### Search among crystals that contain phosphorus for a target elastic constant C44

Which of 9 crystals that contain phosphorus has an elastic constant C44 of 72 GPa, within 2 GPa? Candidates are calculated one at a time with PBEsol in the unnamed plane-wave code.

Earlier calculations provide the formation energy for every candidate. The following table collects these values.

```
candidate,formation energy (eV/atom)
Ga3In2P5 (R3m),-0.295
K4PbP2 (R-3m),-0.103
SrHfP2 (R-3m),-1.238
AlGa4P2N3 (R3m),-0.419
K2ZnCdP2 (P-6m2),-0.367
NaSnP (P4/nmm),-0.081
Ga3CuP2Se2 (P-4m2),-0.425
GaIn2As2P (I-4m2),-0.224
Al3Sb2P (P3m1),-0.203
```

We rely on a trend found in earlier results for crystals that contain phosphorus. A higher formation energy there mostly comes with a lower elastic constant C44. This trend informs which candidate to try. For Ga3CuP2Se2, the first candidate, the elastic constant C44 is 51 GPa. This result is too low, so the next candidate should have a lower formation energy. It is SrHfP2, with a formation energy of -1.238 eV/atom, and gives 71 GPa. This value is within the tolerance. The search ends with this crystal, after two runs.